**The strain along [100] under uniaxial stress that gives Si5Ge6Sn (Cm) a chosen volume per atom**

Here, PBE calculations in GPAW 26.7.0 locate the strain along [100] under uniaxial stress that gives Si5Ge6Sn (Cm) a volume per atom of 23.389 Å³ to within 0.040 Å³. Only the settings -2.4, -1.2, 0, +1.2 and +2.4 % are available for this search.

A first run at 0 % returns 23.223 Å³.

The current value is too low. It is known that stretching a crystal usually gives it more volume. This points the search to +2.4 %, and the run there gives 23.599 Å³.

The last two runs, joined by a straight line, point to about +1.1 %. The search takes +1.2 %, the nearest available, and obtains 23.407 Å³.

This lies within the tolerance, so the search stops here.